# Finding the biaxial strain in the (11-20) plane that gives InAs (wurtzite) a target strain normal to the plane

The question is which biaxial strain in the (11-20) plane brings the strain normal to the plane of InAs (wurtzite) to 2.096 % within 0.200 %. I calculate this with GFN1-xTB in tblite. The available settings are -2.4, -1.2, +1.2 and +2.4 %, and I have no runs between them.

I start at +2.4 %, which gives -2.445 %. The value so far is too low. Since a crystal that is stretched in a plane usually gets thinner across it, I moved to -1.2 %, which gave 1.381 %. From a straight line through the last two points, the target should lie at about -1.9 %. The closest setting I can use is -2.4 %, and it gives 2.066 %. This falls within the tolerance, so I ended the search.